## Which share of Al replaced by B gives AlN (wurtzite) the wanted mean nearest-neighbour distance

The mean nearest-neighbour distance of AlN (wurtzite) was to be brought to 1.59 Å, within 0.01 Å, by choosing the share of Al replaced by B. Each run used PET-OMAD-S in UPET 0.3.1. Runs were possible only at 0, 16.7, 66.7, 83.3 and 100 %.

Run 1 was made at 16.7 % and gave 1.76 Å. The value was above the target. With a single run the direction was unknown, so a second run followed at 0 %, giving 1.89 Å.

The result moved away from the target. A run on the other side, at 83.3 %, gave 1.59 Å. This was close enough to 1.59 Å to end the search. In total it took three runs.